A search over share of Sb replaced by As for a chosen volume per atom of SiSb2O7 (P6_3/m)

Calculations with PBE in VASP were used to determine at which share of Sb replaced by As the volume per atom of SiSb2O7 (P6_3/m) came to 13.85 Å³, within 0.09 Å³. Runs could be performed only at 0, 25, 50, 75 and 100 %.

At 0 %, the first run gave 15.17 Å³. Since the first run was at the limit of the range and gave too high a value, every remaining candidate lay on one side of it. The following run used 25 % and returned 14.78 Å³. Drawing a straight line through the last two results placed the target near 85 %. The closest setting available was 75 %, and it gave 13.91 Å³. That value was close enough to 13.85 Å³, and no further runs were made. In total the search took three runs.